The search covers 13 crystals that contain cobalt, and ends when a candidate with a volume per atom of 9.59 Å³, within 0.30 Å³, is found. Each r2SCAN calculation is done in VASP.

For each candidate, the mean atomic mass is known in advance:

| candidate | structure | mean atomic mass (u) |
|---|---|---|
| Co4B3 | C2/c | 38.3 |
| Co2NiCuO4 | P2/m | 38.0 |
| CoNi2RhRu | Cm | 76.1 |
| CoNiGe2 | Pmc2_1 | 65.7 |
| ZrCoAs | half-Heusler | 75.0 |
| TiTaCo2Ru2 | Imm2 | 91.5 |
| TiAl2Co | R3m | 40.2 |
| Al4CoPt | P4/mmm | 60.3 |
| Hf4CoIr3Sb4 | P-43m | 153.0 |
| TiCoSi | half-Heusler | 45.0 |
| FeCoNi | Pmm2 | 57.8 |
| CoNi4Si10 | I4/mmm | 38.3 |
| Co3NiGe2 | Pm | 63.5 |

Among crystals that contain cobalt, a higher mean atomic mass has mostly gone with a larger volume per atom in earlier results. The search uses this to pick the next candidate.

First, ZrCoAs is calculated: 16.29 Å³. As the result is too high, the search moves to a lower mean atomic mass, choosing Co2NiCuO4 (38.0 u). This gives 9.64 Å³. With this result the crystal sought has been found, and the search ends.